Which of 8 films with (100) faces that contain germanium has an ionisation energy of 5.2 eV, within 0.1 eV? The ionisation energy is calculated for one candidate at a time, with PBE in VASP 6.6.1.

We start from known values of the band gap. Earlier calculations give them for all candidates, as listed below.

| candidate | crystal structure | film | band gap (eV) |
|---|---|---|---|
| Si2GeC(100) | Pmn2_1 | 8.4 Å | 0.3 |
| Si3Ge2Sn(100) | Imm2 | 8.1 Å, H-capped | 0.9 |
| SrCdGeTe4(100) | – | 13 Å, Te at the surface | 0.6 |
| SiGe2(100) | Pmn2_1 | 4.0 Å, H-capped | 2.0 |
| Mg6SiGeSn(100) | Imm2 | 4.6 Å | 0.5 |
| GeO2(100) | rutile | 8.9 Å | 1.9 |
| Mg6SiGe2(100) | Immm | 9.1 Å | 0.3 |
| Ge4Sn(100) | C2/m | 6.1 Å, H-capped | 1.1 |

Among films with (100) faces that contain germanium, a larger band gap mostly goes with a higher ionisation energy. This follows from earlier results and guides the search.

First, Mg6SiGe2(100) is calculated. The result is 3.8 eV. Since the value is too low, we move to a larger band gap. The candidate is Ge4Sn(100) (1.1 eV), which gives 4.8 eV. This is too low, so the next candidate has a larger band gap: GeO2(100), with 1.9 eV. It gives 8.3 eV. The search is complete, and it found nothing. Following the search rule, the wanted crystal should have a band gap from 1.1 eV to 1.9 eV. Not one of the untried candidates lies in this span. Over three runs, the closest value was 4.8 eV, for Ge4Sn(100).